Among 14 crystals that contain cobalt, which one has a Debye temperature close to 475 K? We accept anything within 10 K. Each run is a PET-OMat-S calculation in UPET.

For each candidate, the mean atomic mass is already known. Here it is:

```
candidate           mean atomic mass (u)
CoNi2Mo2Si4 (P3m1)                    53
FeCo4 (C2/m)                          58
CoCu (Imma)                           61
Al5Co (P2/m)                          32
MnCoB (Pnma)                          42
Al3Co8Si5 (P1)                        43
CoW2Si3Ge3 (I4mm)                     81
CrCoSi (P6_3/mmc)                     46
Mg2Co (CdI2 type)                     36
Co3PtSi2Sn2 (Pm)                      83
Ti5Al10Co (P4mm)                      36
Ti3Co4Ag (R-3m)                       61
InCo2 (P6_3/mmc)                      78
Fe3Co3Ni2 (Pmmm)                      58
```

For crystals that contain cobalt, a higher mean atomic mass mostly goes with a lower Debye temperature. That is what earlier results show. So it guides which candidate we pick. We start with Mg2Co. The result is 262 K. Too low. We move to Al5Co, whose mean atomic mass is lower at 32 u. That gives 471 K. This is close enough to 475 K. So this crystal is the one we wanted.